Our target is a mean nearest-neighbour distance of 2.354 Å for SnP3 (R-3m), within 0.001 Å, and the setting to vary is the pressure. Each run is a PBE calculation in the unnamed plane-wave code. The choice is limited, as the calculations can be carried out only at 0, 2, 4 and 8 GPa.

A first calculation at 2 GPa comes out at 2.345 Å.

Because pressure usually brings the atoms closer together, a value that is too low points towards 0 GPa. Running that setting yields 2.354 Å. The result is within the tolerance, so the search finishes after two runs.